**Finding the share of Si replaced by Sb that gives PtSi (Pnma) a target lattice parameter b**

Here we search for the share of Si replaced by Sb that brings the lattice parameter b of PtSi (Pnma) to 3.6507 Å within 0.0030 Å, using PBE in VASP. Our choice is restricted to 0, 6.25, 12.5 and 25 %, because these are the only settings at which a run can be done.

At 25 %, the starting point, the result is 3.6941 Å.

With the first run at one end of the range giving too high a value, the search can only continue toward the other end. The next step is 6.25 %, which yields 3.6499 Å.

Since this lies within the tolerance, we stop here.

Interpolated between the runs, exactly 3.6507 Å corresponds to about 6.59 %.